Which biaxial strain in its plane gives MoSeS (single layer) a minimum direct gap of 1.43 eV, within 0.01 eV? Runs with rSCAN in GPAW settle it. You can run the calculation at 0, +1, +2 and +3 %, but at no other setting.

We start at +3 % and obtain 1.34 eV. Since the first run, at an extreme setting, came out too low, the search can only move in one direction. +2 % is next and yields 1.43 eV. That meets the target 1.43 eV within the tolerance. Search complete after two runs.